We wish to identify which of 11 crystals that contain tungsten comes within 0.040 eV of a band gap of 0.871 eV. Each candidate is calculated separately in VASP with TPSS. All structures had been relaxed beforehand, using r2SCAN+D3(BJ).

To guide the search we use the mean atomic mass, which is known for each candidate and shown in the following table.

| candidate | mean atomic mass (u) |
|---|---|
| Ta2WSe4S2 (P3m1) | 102.9 |
| WSe3 (P4/ncc) | 105.2 |
| WSe3 (P6/mmm) | 105.2 |
| WMo3S8 (Imm2) | 60.7 |
| WSe3 (P-42_1m) | 105.2 |
| WSe3 (ReO3 type) | 105.2 |
| WMoS6 (P4cc) | 59.0 |
| WS3 (P4/ncc) | 70.0 |
| W3MoS12 (P4) | 64.5 |
| TaWSe3S (Pm) | 105.6 |
| WMo3S12 (P4) | 53.5 |

It helps to know a trend seen in earlier results for crystals that contain tungsten: a higher mean atomic mass usually comes with a smaller band gap. We rely on this trend when picking candidates.

A first calculation is made for TaWSe3S. The result is 0.000 eV.

The result falls short of the target. Following the rule of thumb, we move to a lower mean atomic mass and calculate WMoS6, whose mean atomic mass is 59.0 u. The result is 0.941 eV.

Assuming a straight line through the two most recent points, the target should correspond to a mean atomic mass of about 62.5 u. We therefore calculate WMo3S8, whose mean atomic mass of 60.7 u is closest, and obtain 0.917 eV.

Because this is too high, the next run is for W3MoS12, a crystal with a higher mean atomic mass (64.5 u). It yields 0.876 eV.

Its value matches the target of 0.871 eV within the tolerance, so this crystal is the one we sought.